Here the search runs over 13 crystals of two elements. The aim is a mean nearest-neighbour distance of 2.15 Å, within 0.03 Å, and each candidate is calculated separately with SCAN in VASP. For every candidate the mean atomic mass is already known, and the table below lists it.

| candidate | mean atomic mass (u) |
|---|---|
| Nb3In (Pm-3n) | 98.38 |
| NiMo3 (Cu3Au type) | 86.64 |
| SiSn (I-4m2) | 73.40 |
| Ag2O (Pn-3m) | 77.25 |
| Ge3C (P3m1) | 57.48 |
| Li2Au (I4/mcm) | 70.28 |
| GeSn (wurtzite) | 95.67 |
| TiGa (P4/mmm) | 58.80 |
| In2O3 (R-3c) | 55.53 |
| CdTe (wurtzite) | 120.00 |
| ScC2 (P6/mmm) | 22.99 |
| TiTa (P4/nmm) | 114.41 |
| SrHg (CsCl type) | 144.11 |

For crystals of two elements, previous results indicate that the mean atomic mass and the mean nearest-neighbour distance tend to rise together, those with a higher mean atomic mass mostly having a larger mean nearest-neighbour distance. We use this to pick candidates. First we calculate SiSn, which gives 2.77 Å. Too high. Following the rule of thumb, we choose ScC2, whose mean atomic mass of 22.99 u is lower, and find 1.89 Å. Too low. Following the rule of thumb, we choose In2O3, whose mean atomic mass of 55.53 u is higher, and find 2.13 Å. This crystal satisfies the search, which ends here after three runs.